The aim is to find, among 10 single layers, a crystal whose in-plane Young's modulus is 132 N/m within 3 N/m. Each candidate is calculated in turn with PET-OMAD-S in UPET.

Earlier calculations give the mean nearest-neighbour distance of each candidate, as listed below.

\begin{tabular}{lr}
\hline
candidate & mean nearest-neighbour distance (Å) \\
\hline
GaInTeSe & 2.621 \\
Zn2PCl & 2.321 \\
Mo2SeS3 & 2.408 \\
WMoSe4 & 2.517 \\
Pb2SeS & 2.729 \\
SnS & 2.557 \\
GeSb2Te2Se2 & 2.842 \\
Ga2SeS & 2.396 \\
GeTe & 2.710 \\
Al3BN4 & 1.621 \\
\hline
\end{tabular}

Among single layers, a larger mean nearest-neighbour distance mostly goes with a lower in-plane Young's modulus, according to earlier results. The choice of candidate follows this. The first calculation, for GaInTeSe, gives 44 N/m. That lies below the target. Choosing a smaller mean nearest-neighbour distance leads to Al3BN4, at 1.621 Å, which gives 131 N/m. This crystal meets the target within the tolerance, which ends the search.